A target ionisation energy among films with (110) faces

We ask which of 17 films with (110) faces has an ionisation energy of 5.70 eV, within 0.10 eV. We compute the ionisation energy for one candidate at a time with PBEsol in the unnamed code. Known values of the band gap, from earlier calculations, are listed for each candidate in the table.

| candidate | crystal structure | film | band gap (eV) |
|---|---|---|---|
| AlAs(110) | zinc blende | 14.1 Å | 0.7 |
| Cd2Ge2As3P(110) | – | 8 Å, P at the surface | 0.6 |
| Si2N2O(110) | Cmc2_1 | 18.8 Å | 3.8 |
| Ca2Ge3O8(110) | C2/m | 5.1 Å | 3.1 |
| SrCl2(110) | fluorite | 12.2 Å | 4.6 |
| Sr2SnO4(110) | Cmce | 13.0 Å | 2.4 |
| AlGa2N3(110) | – | 10 Å, Al at the surface | 1.8 |
| SrCaSbI(110) | P4/mmm | 13.2 Å | 0.3 |
| C(110) | diamond | 13.8 Å, H-capped | 2.0 |
| PbSe(110) | rock salt | 8.7 Å | 1.0 |
| Mg5Zn2O7(110) | – | 10 Å, Zn at the surface | 1.2 |
| MgZnTe2(110) | I-42d | 6.7 Å | 1.8 |
| NiMoO4(110) | Cmcm | 4.7 Å | 0.2 |
| SrGeF6(110) | Fm-3m | 5.9 Å | 5.5 |
| PaYO4(110) | I4_1/amd | 3.8 Å | 3.0 |
| In5As3P2(110) | – | 11 Å, P at the surface | 0.7 |
| LaBiTe2O(110) | P4/nmm | 8.5 Å | 0.4 |

Previous results on films with (110) faces indicate that the ionisation energy is mostly higher where the band gap is larger. The search relies on this trend. The first candidate is AlAs(110). Its ionisation energy comes out as 5.36 eV. The result undershoots. A larger band gap should help, so we take Mg5Zn2O7(110) (1.2 eV). It returns 5.77 eV. The target, 5.70 eV, is thus met by this crystal. In total the search took two runs.